Sought is the biaxial strain in the (0001) plane that brings the minimum direct gap of Al3As2P (P3m1) to 1.770 eV, to within 0.030 eV, as calculated with revPBE in PySCF. All structures come from an earlier relaxation with PBEsol, a different method. At settings other than -2.4, -1.2, 0, +1.2 and +2.4 %, no runs are possible.

A first calculation at 0 % yields 2.201 eV. Too high so far. A second run at +1.2 %, needed to see the direction, gives 2.037 eV. From the last two runs, a linear estimate gives about +3.2 %. Of the settings available, +2.4 % is nearest: 1.769 eV. The search therefore ends here, after three runs, with a result close enough to 1.770 eV.